At which pressure does the lattice parameter c of ScAl2Ga2N5 (R3m) come to 39.174 Å, within 0.030 Å? We answer this with PET-OMAD-S calculations in UPET. Runs are possible only at 0, 2.5, 5 and 10 GPa.

We start at 5 GPa and obtain 39.072 Å.

It is known that pressure usually shortens the lattice parameters. With the value too low, the next setting is 2.5 GPa, and it gives 39.234 Å. No setting meets the target. 2.5 GPa and 5 GPa are neighbours and bracket 39.174 Å, yet both miss the tolerance. Closest: 2.5 GPa, at 39.234 Å. Linear interpolation places the target near 3.4 GPa.